The biaxial strain in the (0001) plane giving a maximum zone-centre phonon frequency without LO shift of 489.79 cm⁻¹ ± 1.00 cm⁻¹ for MoN (WC type) is sought. Runs are made with r2SCAN in the unnamed code. Only the settings 0, +0.8, +1.6 and +2.4 % are available for calculation.

The first run is made at 0 %. Result: 504.43 cm⁻¹. Since the first run, at the outermost setting, came out too high, the search is confined to the settings on one side of it. The next run, at +0.8 %, gave 497.75 cm⁻¹.

A straight line through the last two runs reaches the target at about +1.75 %. The nearest available setting, +1.6 %, gives 489.93 cm⁻¹. This is within the tolerance, and the search ends.

All runs described above are listed below in the order in which they were carried out.

```
strain (%)  max. phonon at Γ, no LO shift (cm⁻¹)
0                                         504.43
0.8                                       497.75
1.6                                       489.93
```